In this exercise we ask at which biaxial strain in the (001) plane the minimum optical phonon frequency of MgCdS2 (P-4m2) reaches 88.0 cm⁻¹, within 0.4 cm⁻¹. We answer it with PBEsol calculations in VASP. Keep in mind that results can be obtained for 0, +1, +2 and +3 % only, so those are the settings we can check.

We start at 0 %. The result is 79.5 cm⁻¹. We began at one end of the range and got a value below the target. The search can only continue in one direction now. Trying +1 % gives 82.5 cm⁻¹. From the last two results, a straight line suggests about +2.8 %. So we try +3 %, the nearest available setting. The result is 88.2 cm⁻¹. That is close enough to the target of 88.0 cm⁻¹, and we can stop.